Goal: a Young's modulus of 117.0 GPa, within 5.0 GPa. Candidates: 12 crystals of space group I-4m2 that contain palladium. Method: PET-OMat-S in UPET 0.3.1, one candidate per run. Earlier calculations give the mean nearest-neighbour distance of each candidate:

| candidate | mean nearest-neighbour distance (Å) |
|---|---|
| LaCoPdSi2 | 2.578 |
| SrZnPdGe2 | 2.733 |
| HfFePdSi2 | 2.448 |
| HfPdRuSi2 | 2.482 |
| FePdB2 | 2.005 |
| CaCoPdP2 | 2.470 |
| ZrPdRuSi2 | 2.495 |
| MnFePd2 | 2.680 |
| TiFePdSi2 | 2.420 |
| ZrFePdSi2 | 2.463 |
| Ni2AuPd | 2.658 |
| PdPtGe | 2.555 |

Earlier results for crystals of space group I-4m2 that contain palladium show that a larger mean nearest-neighbour distance mostly goes with a lower Young's modulus. This guides the choice.

1. For CaCoPdP2, the first candidate, the Young's modulus is 155.1 GPa.
2. The result is above the target. Next: a crystal with a larger mean nearest-neighbour distance, namely LaCoPdSi2 (2.578 Å). Result: 155.7 GPa.
3. This is further from the target, not closer. So mean nearest-neighbour distance does not explain everything. The search continues after LaCoPdSi2. Since the result is too high, we choose a crystal with a larger mean nearest-neighbour distance. This is MnFePd2, at 2.680 Å. Its result is 119.6 GPa.

This crystal meets the target of 117.0 GPa. The search ends after three runs.